**Adjusting pressure to reach a target density of states near the Fermi level in Co8SiGe3 (Imm2)**

At which pressure does the density of states near the Fermi level of Co8SiGe3 (Imm2) come to 1.05 states/eV per atom, to within 0.01 states/eV per atom? This question is addressed through PBEsol calculations carried out in VASP. Runs are possible at 0, 4, 8 and 16 GPa and at no other settings.

The initial run was made at 0 GPa and produced 1.16 states/eV per atom.

The first run used the setting at one end of the range, and its value came out too high. That leaves only the settings on one side, so 4 GPa is tried next. It gives 1.13 states/eV per atom.

On a straight-line estimate through the last two results, the target lies at about 14.7 GPa. The next run was therefore made at 16 GPa, the nearest possible setting, and gave 1.05 states/eV per atom.

This lies within the tolerance of the target, and the search is concluded after three runs.